Search over shear strain between [1-100] and [0001] for a wanted minimum direct gap in Se (P3_221)

Which shear strain between [1-100] and [0001] brings the minimum direct gap of Se (P3_221) to 1.090 eV within 0.008 eV? HSE06 runs in VASP 6.6.1 decide it. All structures had been relaxed with PBE+D3(BJ) before these calculations. The settings are limited to 0, +2.25, +4.5 and +6.75 %.

Run 1, at +6.75 %, gives 0.982 eV.

With the first run at an end of the range and its value too low, only one direction is left. Running +2.25 % gives 1.088 eV. That meets the target of 1.090 eV within tolerance after two runs. Search complete.